Task: tune the biaxial strain in the (001) plane until SrSnO3 (P4/mbm) has a density of 6.053 g/cm³, within 0.010 g/cm³. All runs are PBE in VASP 6.6.1. The available settings are limited to -0.8, 0, +0.8 and +1.6 %, and the answer must be sought among these.

First run at 0 %: 6.122 g/cm³. +1.6 % is the next setting to try, since the current value is too high and stretching a crystal usually lowers its density. It comes out at 5.993 g/cm³. Going by a linear estimate, about +0.86 %. The nearest setting is +0.8 %, giving 6.058 g/cm³. Close enough to 6.053 g/cm³, so we're done.